## A target maximum atomic spin moment among crystals that contain palladium

One at a time, 10 crystals that contain palladium are calculated with optB88-vdW in VASP until one has a maximum atomic spin moment of 1.30 μB, within 0.10 μB. Geometries come from an earlier relaxation with PBEsol. Earlier calculations give the density of states near the Fermi level of each candidate, as listed below.

| candidate | DOS within 0.2 eV of the Fermi level (states/eV per atom) |
|---|---|
| MnFeNi4Pd2 (P4/mmm) | 0.736 |
| NiPd (C2/m) | 1.523 |
| MnFe2Pd5Pt2 (P4mm) | 1.040 |
| FeCo2Pd (P2_1/m) | 1.098 |
| Co2NiPd (P2_1/m) | 1.121 |
| Ni3Pd2Pt3 (P4mm) | 1.547 |
| Fe2Ni2PdPt3 (Pmmm) | 0.938 |
| CoPd (WC type) | 1.037 |
| Fe3Co2Pd (P4/mmm) | 0.730 |
| NiPd (CsCl type) | 1.625 |

Earlier results for crystals that contain palladium show that those with a higher density of states near the Fermi level mostly have a smaller maximum atomic spin moment. This guides the choice here, though the rule is drawn from crystals that contain palladium only.

CoPd is calculated first and gives 1.85 μB.

Too high. The next candidate should have a higher density of states near the Fermi level, so Co2NiPd (1.121 states/eV per atom) is tried. It gives 1.73 μB.

A straight line through the two latest results meets the target at a density of states near the Fermi level of about 1.422 states/eV per atom. NiPd (C2/m) (1.523 states/eV per atom) is the nearest still untried, and it gives 0.76 μB.

The search ended without a match. The results so far and the rule guiding the search put the density of states near the Fermi level of the wanted crystal between 1.121 states/eV per atom and 1.523 states/eV per atom. No untried candidate falls in that range. The closest result was that of Co2NiPd, at 1.73 μB.